Which of 11 films with (010) faces that contain arsenic has a minimum direct gap of 0.868 eV, to within 0.040 eV? We calculate the minimum direct gap for one candidate at a time, using PBE in VASP 6.6.1.

Earlier calculations give the mean nearest-neighbour distance of each candidate, as listed in the table below.

\begin{tabular}{lrrr}
\hline
candidate & crystal structure & film & mean nearest-neighbour distance (Å) \\
\hline
Al2Ga4Sb4AsP(010) & – & 9 Å, P at the surface & 2.554 \\
GaIn2AsP2(010) & Imm2 & 8.3 Å & 2.501 \\
AlGaInAs3(010) & Cm & 8.3 Å & 2.501 \\
Al4AsP3(010) & Cm & 7.9 Å & 2.361 \\
Al2Ga2AsP3(010) & Cm & 3.9 Å & 2.322 \\
In3AsPN(010) & Cm & 4.0 Å & 2.255 \\
SbAsTe2S(010) & C2/m & 8.1 Å & 2.510 \\
Al5GaAs4P2(010) & Cm & 6.0 Å & 2.402 \\
Al4As3P(010) & Cm & 10.0 Å & 2.412 \\
AlGaIn2As4(010) & Cm & 10.5 Å & 2.525 \\
Al2GaAsP2(010) & Imm2 & 7.9 Å & 2.373 \\
\hline
\end{tabular}

For films with (010) faces that contain arsenic, earlier results indicate that mean nearest-neighbour distance and minimum direct gap mostly run against each other. A larger mean nearest-neighbour distance tends to mean a smaller value of minimum direct gap, and we let this steer the search. The first candidate is Al2GaAsP2(010), and its minimum direct gap comes out as 1.702 eV. Since the result is too high, we choose AlGaIn2As4(010), whose mean nearest-neighbour distance of 2.525 Å is larger. The calculation gives 0.862 eV. We have therefore found the crystal we were looking for, after two runs in total.